The question considered here is at which thickness of a film with (10-10) faces the mean nearest-neighbour distance of AlAs (wurtzite) reaches 2.425 Å, to within 0.002 Å. It is answered by calculations with r2SCAN in VASP. It should be understood that results can be obtained solely at 3.5, 7, 10.5 and 14 Å.

A first calculation at 3.5 Å yields 2.384 Å. The first run used a setting at one end of the available range, and its result was too low. Only settings on one side therefore remain, and the next run uses 7 Å, which gives 2.396 Å. The direction was right, the distance too small. A run at 10.5 Å, beyond the last setting, gives 2.414 Å. Since the last result approached the target without reaching it, the setting is moved further on, to 14 Å, yielding 2.424 Å. The result is thus close enough to the target, and the search is complete after four runs.